Target: a band gap of 4.1 eV, within 0.1 eV, among 9 crystals of three elements. Candidates were calculated one by one with HSE06@PBE in GPAW. The crystal structures had been relaxed beforehand with r2SCAN+rVV10.

The mean atomic mass is already known for each candidate:

```
candidate        mean atomic mass (u)
GaB2N3 (Fmm2)                   22.23
AlBN2 (C2/m)                    16.45
AlB2N3 (Fmm2)                   15.10
W4Te7Se (Pm)                   142.29
Pb2OF2 (C2/m)                   93.68
Mo4Te5Se3 (Cm)                 104.89
MgSnS2 (P4/nmm)                 51.78
SnPbTe2 (Amm2)                 145.28
InB2N3 (Fmm2)                   29.74
```

The choice is guided by earlier results for crystals of three elements: in these, a higher mean atomic mass usually comes with a smaller band gap.

For W4Te7Se, the first candidate, the band gap is 1.2 eV.

Since the value falls short, we chose MgSnS2, with a lower mean atomic mass of 51.78 u, and obtained 1.0 eV.

MgSnS2 does not follow the rule of thumb: its result lies further from the target, so the mean atomic mass alone is not enough. We continued. Since the value falls short, we chose AlB2N3, with a lower mean atomic mass of 15.10 u, and obtained 4.1 eV.

AlB2N3 meets the target with 4.1 eV, after three runs.